Calculations with r2SCAN, performed in the unnamed plane-wave code, are used to determine the share of B replaced by Al at which BN (zinc blende) attains a volume per atom of 8.06 Å³, to within 0.20 Å³. The set of settings at which calculations were possible is limited to 0, 25, 50, 75 and 100 %.

The search begins at 100 %, where the value obtained is 10.43 Å³. A value that is too high at an extreme setting leaves only one direction open. Accordingly, 75 % was examined next, and it gave 9.21 Å³.

On a linear estimate from the last two points, the target should be reached at roughly 51 %. At 50 %, the nearest setting available, the calculation gives 8.06 Å³. This lies within the tolerance around the target of 8.06 Å³, and the search ends after three runs.

The following table gathers the runs described in this section, listed in the order in which they were performed.

```json
[
  {"share replaced (%)": 100, "volume per atom (Å³)": 10.43},
  {"share replaced (%)": 75, "volume per atom (Å³)": 9.21},
  {"share replaced (%)": 50, "volume per atom (Å³)": 8.06}
]
```